At which biaxial strain in the (001) plane does the volume per atom of WMoSi4 (P2) come to 13.724 Å³, within 0.030 Å³? Calculations with PBEsol in GPAW 26.7.0 answer this. Runs are available only at the following settings: -1, 0, +1 and +2 %.

A first run at 0 % yields 13.313 Å³. So far the result is too low. It is known that stretching a crystal usually gives it more volume, which points the search toward +2 %. That run gives 13.725 Å³. At +2 % the value is 13.725 Å³, which meets the target of 13.724 Å³. This took two runs in all.